### Selection from crystals of two elements for a given quasiparticle mass enhancement

Which of 14 crystals of two elements has a quasiparticle mass enhancement of 1.136, within 0.010? Quasiparticle mass enhancement is calculated one candidate at a time with PBEsol+DMFT in w2dynamics 1.1.5 on the bands of Quantum ESPRESSO 7.5. Before these runs, each structure was relaxed with r2SCAN. The DMFT results are for the paramagnetic state at 600 K.

Earlier calculations give the maximum lasting d-shell moment of each candidate:

```
candidate           max. lasting moment of a d shell (μB)
Al5Mo (R-3c)                                        0.097
Mo3N (P6_322)                                       0.083
In2Ru (P4/mmm)                                      0.093
AlMo (Cmmm)                                         0.088
Co2C (Pnnm)                                         0.211
VGa (Cmcm)                                          0.277
Pd3Sn (Cu3Au type)                                  0.019
NbSi2 (I4/mmm)                                      0.088
Ta3Ru (Fm-3m)                                       0.083
PdPt2 (I4/mmm)                                      0.086
NbMo (Cmmm)                                         0.058
MoB2 (R-3m)                                         0.080
In6Ni (P4/mmm)                                      0.054
Cr3Sn (P6_3/mmc)                                    0.347
```

In earlier results for crystals of two elements, the quasiparticle mass enhancement is mostly larger when the maximum lasting d-shell moment is larger. This is used to pick candidates. Start with In6Ni. Its quasiparticle mass enhancement is 1.075. That is too low, so the next candidate has a larger maximum lasting d-shell moment: In2Ru, with 0.093 μB. It gives 1.138. This is the crystal sought, found after two runs.